## Identifying a crystal with a specified density of states near the Fermi level among films that contain molybdenum

Calculations with r2SCAN in the unnamed code were used to find which of 14 films that contain molybdenum has a density of states near the Fermi level of 0.31 states/eV per atom, within 0.02 states/eV per atom. We calculated one candidate at a time. For each candidate, the mean nearest-neighbour distance has been calculated previously. The values are collected below.

```
candidate      crystal structure    film  mean nearest-neighbour distance (Å)
W2MoSi6(001)                C2/m   8.9 Å                                2.512
Ti2MoGe2(100)             P4/mbm  13.2 Å                                2.560
Mo2O3(11-20)                R-3c   9.3 Å                                2.014
W5Mo2(100)                  Fmmm   4.7 Å                                2.545
V6Mo(11-20)                  R-3  11.1 Å                                2.483
Ti2MoSi6(001)               C222  12.9 Å                                2.543
TaMoN(110)                P4/nmm   8.7 Å                                2.148
VMoN2(11-20)            P6_3/mmc   6.9 Å                                2.005
Ta2Mo2CN(100)              I-4m2   4.3 Å                                2.110
NbW2Mo3(100)                C2/m   9.5 Å                                2.652
MoSiC2(11-20)             P6_3mc   6.1 Å                                1.863
Nb2Mo3(001)                 C2/m  13.7 Å                                2.665
Ru3Mo(0001)             P6_3/mmc  10.7 Å                                2.588
ZrMoN2(11-20)              P-6m2   7.4 Å                                2.105
```

For films that contain molybdenum, earlier results indicate that the density of states near the Fermi level is mostly higher where the mean nearest-neighbour distance is larger. The choice of candidates follows this trend. The first candidate was Nb2Mo3(001), with a density of states near the Fermi level of 0.74 states/eV per atom. With the result above the target, we turned to TaMoN(110), whose mean nearest-neighbour distance of 2.148 Å is smaller. It yielded 0.42 states/eV per atom. Drawing a straight line through the last two results gives a mean nearest-neighbour distance of about 1.970 Å for the target. We chose VMoN2(11-20), at 2.005 Å, and obtained 0.59 states/eV per atom. VMoN2(11-20) did not follow the rule of thumb, since its result lay further from the target. The mean nearest-neighbour distance is thus only a partial guide. To lower the result, the next candidate needed a smaller mean nearest-neighbour distance. MoSiC2(11-20), with 1.863 Å, gave 0.30 states/eV per atom. It is therefore the crystal that was looked for. The search required four runs.